## Finding the biaxial strain in the (10-10) plane for a target volume per atom in Al3Ga5As4P4 (R3m)

The workflow varies the biaxial strain in the (10-10) plane for Al3Ga5As4P4 (R3m). It stops when the calculated volume per atom is within 0.040 Å³ of 21.870 Å³. All runs use MACE-MPA-0 in MACE 0.3.16. Only the settings -1, 0, +1 and +2 % are available for runs.

A first calculation is made at +2 %. It returns 22.714 Å³.
The current value is too high. It is known that stretching a crystal usually gives it more volume. The search therefore moves to +1 %, which gives 22.433 Å³.
Fitting a straight line to the last two runs gives an estimate of -1.0 %. The run is made at -1 %, the nearest available setting. The result is 21.879 Å³.
The result is close enough to the target. The search finishes after three runs.